# Search among crystals of space group I-4 for a crystal with a given formation energy

The question is which of 12 crystals of space group I-4 has a formation energy of −0.745 eV/atom, within 0.100 eV/atom. I calculate the formation energy for one candidate at a time with r2SCAN in VASP 6.6.1. Before starting, I collect the known volume per atom of each candidate from earlier calculations in a table.

```
candidate    volume per atom (Å³)
In2CdSe4                    29.40
Hf2NbVO8                    10.63
GaInCuAgSe4                 24.72
TiSnSe4                     30.39
KLaZrTiO6                   12.88
HfGe5Pb4                    31.18
Cd2SiGeAs4                  24.65
ZnAgPO4                     13.54
LiSiBS4                     18.28
AlGaCdTe4                   32.98
ZnCu2GeSe4                  21.79
BeTeO4                      14.81
```

Among crystals of space group I-4, a larger volume per atom has mostly gone with a higher formation energy in earlier results. I let this guide my choice.

The first candidate is Hf2NbVO8, which gives −3.340 eV/atom.

Since the result falls short of the target, I choose TiSnSe4, with a larger volume per atom of 30.39 Å³. It yields −0.707 eV/atom.

That matches the target of −0.745 eV/atom within the tolerance, and I stop after two runs.